**Volume per atom and the pressure of Hf (bcc)**

The target was a pressure of −6.5 GPa, within 0.5 GPa, for Hf (bcc), to be reached by choosing the volume per atom. The calculations were done with RPBE in VASP. No runs were possible at settings other than 22.095, 23.015, 23.936 and 24.857 Å³.

The first run, at 23.936 Å³, gave −3.8 GPa. At this point the result was too high. It is known that a smaller volume means a higher pressure, so the search moved to 24.857 Å³. This gave −6.7 GPa. The result matched the target of −6.5 GPa within the tolerance, and no further runs were made. Between the runs, interpolation gave about 24.793 Å³ as the setting for exactly −6.5 GPa.